The target was an electronic permittivity of 15.011 for WTeS (R3m), with a tolerance of 0.005, and the setting to find was the biaxial strain in the (0001) plane. All runs used PBE+D3(BJ) in VASP 6.6.1. The set of settings open to calculation was -0.5, 0, +0.5 and +1 %, and nothing else.

I started at 0 %, which gave 14.974. The value was below the target, but a single run gave no direction, so I tried −0.5 % as well. That gave 14.960. Drawing a straight line through the last two results put the target at roughly +1.32 %, so I ran the closest available setting, +1 %. It gave 15.067. The target lay between the results at 0 % and +1 %, so the next run was at +0.5 %, between the two. It gave 15.008. The result was within the tolerance, which ended the search after four runs. By interpolation between the runs, the value of exactly 15.011 corresponded to roughly +0.525 %.

Below is the full list of runs, in the same order as they were made.

```
strain (%)	electronic relative permittivity
0	14.974
-0.5	14.960
1	15.067
0.5	15.008
```